Goal: find which of 12 crystals that contain phosphorus comes to a volume per atom of 17.11 Å³, within 0.30 Å³. I ran r2SCAN+rVV10 in VASP, one candidate after another. This table gives the mean atomic mass of each candidate, known before the search.

| candidate | structure | mean atomic mass (u) |
|---|---|---|
| GeBi2P2I2 | R-3m | 115 |
| TaNbP2 | Pmm2 | 84 |
| InB5P3N3 | Amm2 | 25 |
| SnP | rock salt | 75 |
| CoPSe3 | R-3 | 65 |
| InBPN | Pmm2 | 43 |
| GaBP2 | P-3m1 | 36 |
| AlPO4 | I-4 | 20 |
| PtP2 | P-3m1 | 86 |
| Mo3As2P | P-62c | 78 |
| NbP | I4_1md | 62 |
| FeCoPBr | Pmm2 | 56 |

The choice follows a trend seen earlier among crystals that contain phosphorus, where a higher mean atomic mass mostly goes with a larger volume per atom.

I started with AlPO4, which gives 14.76 Å³.

Since the result is below the target, I picked GaBP2, with a higher mean atomic mass of 36 u. Its result is 14.36 Å³.

GaBP2 broke the rule of thumb, moving away from the target, so mean atomic mass is only a rough guide. The search continued. To bring the value up I chose FeCoPBr, with a higher mean atomic mass (56 u). It gives 17.20 Å³.

That is close enough to 17.11 Å³, so the search ends with this crystal.